Calculations with PET-OMat-S+D3(BJ) in UPET are used to identify the share of Mo replaced by W that brings the lattice parameter a of MoS2 (single layer) to 3.1547 Å, within 0.0005 Å. Results can be obtained at 0, 25, 50, 75 and 100 %, and at no other settings.

The first run, at 75 %, gives 3.1562 Å. As the value is too high and the direction of change is not yet known, a second run at 25 % is performed, with a result of 3.1495 Å. The target is enclosed by the values obtained at 25 % and 75 %. A run at 50 %, situated between the two, produces 3.1535 Å. Although the results for the adjacent settings 50 % and 75 % enclose the target of 3.1547 Å, both lie outside the tolerance. Of the two, 50 % gives the closer value, 3.1535 Å. On a linear interpolation the target would be reached at about 61 %.